Locating the biaxial strain in the (0001) plane that yields a desired density for BiTe (P-3m1)

For BiTe (P-3m1), we vary the biaxial strain in the (0001) plane until the density matches 8.28 g/cm³ to within 0.01 g/cm³, calculated with PET-OMat-S+D3(BJ) in UPET. Runs can be carried out only at -1.5, -1, -0.5 and 0 %, with no intermediate settings.

The first run, at 0 %, gives 8.25 g/cm³.
The value obtained so far is too low. It is known that stretching a crystal usually lowers its density, so the search moves to -1 % and obtains 8.31 g/cm³.
The last two results, joined by a straight line, meet the target at roughly -0.50 %. At -0.5 %, the nearest setting, the calculation yields 8.28 g/cm³.
After three runs, -0.5 % satisfies the target with a value of 8.28 g/cm³.